The band gap across films that contain nitrogen and the search for a target value

Goal: a band gap of 1.837 eV, within 0.070 eV, among 13 films that contain nitrogen. Method: r2SCAN in the unnamed plane-wave code, applied to one candidate after another.

Earlier calculations give the mean nearest-neighbour distance of each candidate. The table lists these values.

\begin{tabular}{lrrr}
\hline
candidate & crystal structure & film & mean nearest-neighbour distance (Å) \\
\hline
MgSc2N(11-20) & P6\_3/mmc & 8.0 Å & 2.363 \\
Sc3GaIn2N6(100) & C2/m & 9.7 Å & 2.088 \\
Lu2Si3N4O3(100) & P-42\_1m & 11.4 Å & 1.738 \\
Al2In2PN3(010) & Cm & 5.3 Å & 1.963 \\
NbW2CN2(100) & C2 & 6.1 Å & 2.076 \\
Ca2InN(001) & Cmcm & 7.5 Å & 2.495 \\
Al2In2P3N(11-20) & P3m1 & 7.7 Å & 2.249 \\
ScAlN2(010) & Pna2\_1 & 3.4 Å & 1.842 \\
YGaIn2N4(010) & Cm & 3.6 Å & 1.954 \\
MgZn2N2(10-11) & P-3m1 & 5.1 Å & 2.067 \\
SiGeSnN4(010) & P2\_1/m & 6.3 Å & 1.755 \\
HfMoN2(11-20) & P-6m2 & 7.4 Å & 2.101 \\
TiN(001) & rock salt & 8.4 Å & 2.034 \\
\hline
\end{tabular}

For films that contain nitrogen, mean nearest-neighbour distance and band gap tend to move in opposite directions. A larger mean nearest-neighbour distance mostly means a smaller band gap. This trend steers the search.

Starting with MgSc2N(11-20), we obtain 0.000 eV. The result is too low. ScAlN2(010) has a smaller mean nearest-neighbour distance, namely 1.842 Å. It comes out at 2.493 eV. Linear estimate from the last two results: mean nearest-neighbour distance about 1.979 Å. Closest remaining candidate Al2In2PN3(010) (1.963 Å) gives 1.087 eV. Drawing a straight line through the last two results gives about 1.898 Å for the mean nearest-neighbour distance. Of those left, YGaIn2N4(010) (1.954 Å) is nearest: 1.778 eV. The target was 1.837 eV. This crystal meets it, so the search stops here.